# Finding the right pressure for a chosen change in volume per atom in Zr3GaMo3Sn (R3)

We want the pressure at which Zr3GaMo3Sn (R3) has a change in volume per atom of -6.5 %, to within 0.2 %, and we find it with PBEsol calculations in VASP. The choice is limited to the settings that can actually be calculated, namely 3, 6, 9 and 12 GPa.

We start at 9 GPa and get -5.0 %. It is too high so far, but one run alone cannot tell us which way to move. A second run at 6 GPa gives -3.5 %. Drawing a straight line through the last two results puts the target near 12.0 GPa. We take 12 GPa, the closest setting on offer, and get -6.4 %. With this result inside the tolerance, the search is complete after three runs.